The pressure at which the density of Cr4AlCuS8 (F-43m) reaches 4.288 g/cm³, within 0.020 g/cm³, was sought by calculations at the PBEsol level with GPAW 26.7.0. The accessible settings are restricted to 0, 4, 8 and 12 GPa, and no runs are possible at any other value.

The first run, at 4 GPa, gave 4.026 g/cm³. So far the result is too low. It is known that pressure raises the density. Accordingly, 8 GPa is chosen as the next setting, and 4.154 g/cm³ is obtained.

A straight line through the last two runs reaches the target at about 12.2 GPa. The nearest available setting, 12 GPa, was used next and gave 4.275 g/cm³. The tolerance is met, and the search is concluded with three runs in total.